The question here is which biaxial strain in the (0001) plane sets the in-plane stress of FeIr (R-3m) to 8.6 GPa, within 2.0 GPa, and we answer it with PBEsol calculations in VASP. The available settings are -3, -1.5, +1.5 and +3 %, and no others.

We start at +3 % and obtain 15.4 GPa. The current result is too high. It is known that more stretching needs more tensile stress. The search accordingly steps to −1.5 %, where the value becomes −10.8 GPa. A straight line through the two latest results crosses the target near +1.8 %. We therefore calculate at +1.5 %, the nearest setting, and get 8.7 GPa. This is close enough to the target of 8.6 GPa, which ends the search after three runs.